Target: a volume per atom of 15.535 Å³ for LaCN2Cl (P2_1/m), within 0.030 Å³. The setting varied is biaxial strain in the (001) plane, and each run uses revTPSS in VASP. No settings other than -3.6, -2.4, -1.2 and 0 % are available for calculation.

At 0 %, the first result is 15.943 Å³. With the result too high and given that stretching a crystal usually gives it more volume, the search moves to −1.2 %: 15.724 Å³. Drawing a straight line through the last two results gives about −2.2 %, so the next run is at −2.4 %, the nearest setting. It gives 15.515 Å³. That meets the target of 15.535 Å³ within the tolerance, and the search stops after three runs.